Goal: a minimum direct gap of 3.432 eV, within 0.300 eV, among 10 crystals of four elements. One candidate per run, calculated with rev-vdW-DF2 in CP2K. All calculations use structures relaxed earlier with LDA.

The mean atomic mass is available for all candidates beforehand:

\begin{tabular}{lr}
\hline
candidate & mean atomic mass (u) \\
\hline
BaSrZr2O6 (Fm-3m) & 50.3 \\
Cs2NaYF6 (Fm-3m) & 49.2 \\
Al2InBAs4 (Pm) & 59.9 \\
Cs2LiYF6 (Fm-3m) & 47.6 \\
ScZnInO4 (R3m) & 41.3 \\
Cs2YAgF6 (Fm-3m) & 57.7 \\
Ba2HfTiO6 (P4/mmm) & 59.7 \\
Cs2RbYF6 (Fm-3m) & 55.4 \\
Cs2KYF6 (Fm-3m) & 50.8 \\
Os2P2NCl (Pc) & 82.0 \\
\hline
\end{tabular}

For crystals of four elements, the minimum direct gap is mostly smaller where the mean atomic mass is higher, according to earlier results. The next candidate is chosen on this basis.

Cs2RbYF6 comes first and gives 6.593 eV.

Since the value is too high, the next candidate is Al2InBAs4, whose mean atomic mass is higher (59.9 u). Result: 0.545 eV.

The linear estimate from the last two results is a mean atomic mass of about 57.8 u. The closest candidate left is Cs2YAgF6, at 57.7 u, which gives 3.547 eV.

This is the crystal being looked for. The search ends after three runs.